Which of 12 crystals that contain oxygen has a density of 4.169 g/cm³, within 0.200 g/cm³? We calculate the density with SevenNet-0 in SevenNet 0.13.0, one candidate at a time.

Before starting, here is the mean atomic mass of every candidate:

```
candidate,structure,mean atomic mass (u)
HfGeO4,P-4m2,53
SrCO3,Pnma,30
Ta2O5,Cmmm,63
LuInO3,C2/m,68
Sc2O3,R-3,28
Ba2LaTaO6,Pmm2,69
Mg4Zn3NiO8,P3m1,30
Mg2SiO4,Pnma,20
TiAlO3,R32,25
NiWO4,P2/c,51
MgNi2O4,spinel,29
KSrGeO3F,P-6m2,38
```

We pick candidates with one trend in mind. In earlier results for crystals that contain oxygen, a higher mean atomic mass mostly came with a higher density. For NiWO4, our first candidate, the calculation gives 7.562 g/cm³. Since we are above the target, we move to a lower mean atomic mass and try TiAlO3, with a mean atomic mass of 25 u. This gives 4.200 g/cm³. The result is within the tolerance, and this crystal is the one the search was after.